# Looking through crystals that contain zinc for the maximum zone-centre phonon frequency without LO shift we are after

Here is the question. Which of these 11 crystals that contain zinc has a maximum zone-centre phonon frequency without LO shift of 142.12 cm⁻¹, within 30.00 cm⁻¹? We calculate the maximum zone-centre phonon frequency without LO shift one candidate at a time, with PET-MAD-S 1.6 in UPET 0.3.1.

We do know the mean atomic mass of every candidate. The table lists it:

<table>
<tr><th>candidate</th><th>structure</th><th>mean atomic mass (u)</th></tr>
<tr><td>ZnS</td><td>P6_3mc</td><td>48.72</td></tr>
<tr><td>Zn4CdTe4S</td><td>Imm2</td><td>91.64</td></tr>
<tr><td>Zn3Cd3C2S2</td><td>Cmm2</td><td>62.15</td></tr>
<tr><td>MgZn2CdS4</td><td>Pm</td><td>49.46</td></tr>
<tr><td>ZnCO3</td><td>R-3c</td><td>25.08</td></tr>
<tr><td>ZnPb3Se4</td><td>R-3m</td><td>125.36</td></tr>
<tr><td>ZnBeSe2</td><td>P3m1</td><td>58.08</td></tr>
<tr><td>ZnCd2F6</td><td>Immm</td><td>44.91</td></tr>
<tr><td>ScZn2Te3H</td><td>P-6m2</td><td>79.93</td></tr>
<tr><td>Zn5TeS4</td><td>R3m</td><td>58.27</td></tr>
<tr><td>Zn2AgAu</td><td>Heusler</td><td>108.90</td></tr>
</table>

Among crystals that contain zinc, earlier results link the two properties. A higher mean atomic mass mostly comes with a lower maximum zone-centre phonon frequency without LO shift. That guides the next choice. Take ZnCd2F6 first. It gives 418.64 cm⁻¹. Above target. We go to Zn3Cd3C2S2, with its higher mean atomic mass of 62.15 u, and get 651.47 cm⁻¹. The rule of thumb fails for Zn3Cd3C2S2. Its result is further from the target. The mean atomic mass is only part of the picture. Since the value lies above the target, Zn2AgAu follows, with its higher mean atomic mass of 108.90 u. It yields 144.71 cm⁻¹. This meets 142.12 cm⁻¹ within the tolerance. So the search has found its crystal.